Target: a formation energy of −1.3020 eV/atom, within 0.0900 eV/atom, among 13 crystals that contain niobium. Each candidate is calculated separately with PBEsol in GPAW. Earlier calculations give the mean nearest-neighbour distance of every candidate, listed below.

```
candidate       structure  mean nearest-neighbour distance (Å)
AgNbO3             P4/mbm                                 2.08
BaTaNb2O6              Cm                                 2.02
HfNbCl6             Fm-3m                                 2.42
NbIr2RuO8            Cmm2                                 1.96
Ba2NbSnO6           Fm-3m                                 2.20
Nb4ZnAl6Ag2Si3       Pmm2                                 2.63
NbTeO                Cmmm                                 2.29
NbMo2              I4/mmm                                 2.73
Nb2Se3             P2_1/m                                 2.56
NbAl5Ni4           P4/mmm                                 2.51
Ta2NbP3             P-62m                                 2.52
NbMoSiC              P3m1                                 2.29
NbGaSi2              P2_1                                 2.56
```

Guide for the choice: in earlier results for crystals that contain niobium, those with a larger mean nearest-neighbour distance mostly also have a higher formation energy.

Starting with NbAl5Ni4, the calculated formation energy is −0.6046 eV/atom. Too high. Going to a smaller mean nearest-neighbour distance, I picked NbTeO (2.29 Å), which gives −1.2772 eV/atom. This crystal fits the target of −1.3020 eV/atom. The search ends here.